This search covers 11 point defects in crystals that contain scandium. The aim is a maximum gap near the Fermi level of 0.447 eV, with a tolerance of 0.100 eV, and the maximum gap near the Fermi level is computed with PBEsol in Quantum ESPRESSO 7.5 for one candidate at a time.

Previous calculations supply the change in volume per atom of each candidate. They are summarised in the following table.

```
candidate  crystal structure                      defect  change in volume (%)
ScInCu2O4               P2/m  Cd-doped, cell of 32 atoms                   0.4
Sc2GaN3                P-3m1  Cd-doped, cell of 24 atoms                   2.9
Y2Sc5InN8               Cmmm                    16.7% Zr                  −1.1
Y3Sc3InN7                R3m  Pb-doped, cell of 42 atoms                   1.6
ScAlIn2N4                 Pm                     12.5% O                   1.0
Sc3InN4                 C2/m  Ga-doped, cell of 32 atoms                  −1.6
Sc3GaN4                 Pmmm                     12.5% O                  −0.6
ScAlGa2N4              P-42m  Sn-doped, cell of 32 atoms                   3.2
Sc2Ge2O7                C2/m  Se-doped, cell of 33 atoms                   1.7
Sc3PO7                   R3m                     7.14% F                   2.3
YScAlN3                 P3m1  Ge-doped, cell of 24 atoms                  −0.1
```

Within point defects in crystals that contain scandium, earlier results link a larger change in volume per atom to a larger maximum gap near the Fermi level in most cases. This relation shapes the choice of candidates.

A first run for Se-doped Sc2Ge2O7 yields 3.003 eV. Too high. We therefore moved to a smaller change in volume per atom and took Y2Sc5InN8 with 16.7% Zr, with −1.1 %. It yields 0.412 eV. This crystal meets the target within the tolerance, so no further candidates were needed after two runs.